This search asks which strain along [100] under uniaxial stress gives TiGeO4 (P2_1/c) a minimum direct gap of 1.64 eV, with a tolerance of 0.01 eV. The answer comes from a series of calculations with PBEsol in VASP. Only -4.5, -3, -1.5 and 0 % are available as settings for the runs, and any answer must be chosen from among them.

A first run at 0 % gives us 1.45 eV.

Since the first run sat at the edge of the available settings and its value was too low, all remaining candidates lie on one side. Of these, -3 % comes next, and it gives 1.56 eV.

From a linear estimate based on the latest two runs, the target should be reached at about -5.2 %. We choose -4.5 % as the nearest setting and obtain 1.64 eV.

This is close enough to 1.64 eV to count as a match, so no further runs are needed. In total we made three runs.

The following table sums up each run discussed so far, starting with the earliest.

| strain (%) | minimum direct gap (eV) |
|---|---|
| 0 | 1.45 |
| -3 | 1.56 |
| -4.5 | 1.64 |